For GaP (zinc blende), I determine with r2SCAN0 calculations in VASP 6.6.1 the strain along [110] under uniaxial stress at which the volume per atom comes to 20.081 Å³ within 0.020 Å³. I could only run calculations at -2, -1, 0, +1 and +2 %, so the answer is restricted to these settings.

I start at 0 % and obtain 19.969 Å³.
At this point my result was too low. It is known that stretching a crystal usually gives it more volume, so the next setting I chose was +1 %, and it yielded 20.079 Å³.
The run at +1 % gives 20.079 Å³ and thus meets the target. In total, I needed two runs.